## Selecting among crystals of space group Fm-3m by mean nearest-neighbour distance

Out of 12 crystals of space group Fm-3m, one with a mean nearest-neighbour distance of 2.086 Å is wanted, within 0.030 Å. The mean nearest-neighbour distance of each candidate is calculated separately, with r2SCAN in the unnamed code.

Each candidate's mean atomic mass is already available and is shown in the table below.

| candidate | mean atomic mass (u) |
|---|---|
| GaSi3 | 38 |
| Ba2ZrSnO6 | 58 |
| Cs2SnF6 | 55 |
| CuAg7 | 102 |
| Cs2TlMoF6 | 68 |
| BaSrGe2O6 | 47 |
| Li3Au | 54 |
| Ca6SiGeN2 | 37 |
| KCa2OsO6 | 41 |
| SrGeF6 | 34 |
| Au7Sn | 187 |
| CaLaTa2O6 | 64 |

Since earlier results for crystals of space group Fm-3m mostly pair a higher mean atomic mass with a larger mean nearest-neighbour distance, the mean atomic mass of each candidate serves as a guide to its mean nearest-neighbour distance.

The first candidate is Au7Sn, and its mean nearest-neighbour distance comes out at 2.952 Å.

This is too high, so the next candidate has a lower mean atomic mass: Cs2TlMoF6, whose mean atomic mass is 68 u. It gives 2.371 Å.

Since the value is too high, the next choice is SrGeF6, with a lower mean atomic mass of 34 u. The result is 1.875 Å.

A straight line through the last two results puts the target at a mean atomic mass of about 48 u. Of the candidates left, BaSrGe2O6 comes nearest, at 47 u, and it gives 2.091 Å.

The search ends with BaSrGe2O6, whose value of 2.091 Å meets the target after four runs.